The aim was to find the biaxial strain in the (010) plane at which the volume per atom of PtIrSi2 (P2_1/m) reached 14.631 Å³, within 0.020 Å³. This was determined by calculations with PBEsol in VASP. Only the settings 0, +0.5, +1 and +1.5 % were open to calculation.

Starting at +1.5 %, the calculation returned 14.734 Å³. +0.5 % was tried next and gave 14.588 Å³. It had been chosen because the value was too high and because stretching a crystal usually gives it more volume. A straight line through the last two runs reached the target at about +0.79 %. The nearest available setting, +1 %, gave 14.664 Å³. No setting met the tolerance. The target of 14.631 Å³ fell between the results for the neighbouring settings +0.5 % and +1 %, yet both missed it. +1 % came closest, at 14.664 Å³. Linear interpolation between the two placed the target at about +0.78 %.